The task was to find, among 11 films with (110) faces, one whose ionisation energy was 5.1 eV within 0.1 eV. Candidates were calculated one at a time with PBE+D3(BJ) in VASP 6.6.1. Structural relaxation had been done separately, with PBE. Earlier calculations had given the band gap for every candidate, as listed below.

| candidate | crystal structure | film | band gap (eV) |
|---|---|---|---|
| InAs(110) | zinc blende | 4.4 Å | 1.5 |
| LiBiI4(110) | Imma | 12.5 Å | 1.9 |
| Na2ClF(110) | P4/mmm | 13.3 Å | 5.0 |
| Na2LiGaAs2(110) | Cmce | 13.9 Å | 0.7 |
| Al3PN2(110) | Cmc2_1 | 15.1 Å | 2.4 |
| AlCuTe2(110) | I-42d | 8.6 Å | 1.0 |
| InAgSe2(110) | I-42d | 4.4 Å | 1.8 |
| Ge2N2O(110) | Imm2 | 11.8 Å | 1.7 |
| NaAgO(110) | half-Heusler | 6.0 Å | 0.5 |
| CdTe(110) | zinc blende | 11.7 Å | 1.3 |
| MgO(110) | rock salt | 16.5 Å | 2.1 |

In earlier results for films with (110) faces, the ionisation energy was mostly higher when the band gap was larger. The candidates were chosen with this in mind. For the first candidate, LiBiI4(110), the ionisation energy came out as 6.2 eV. To bring the value down, we picked Na2LiGaAs2(110), with a smaller band gap of 0.7 eV, and obtained 4.1 eV. The linear estimate pointed to a band gap of about 1.3 eV. Among the remaining candidates, CdTe(110) was nearest with 1.3 eV, and it gave 5.3 eV. From a straight line through the two latest results, the target lay near a band gap of 1.2 eV. We took AlCuTe2(110), at 1.0 eV, and obtained 5.0 eV. This crystal was the one sought, which ended the search.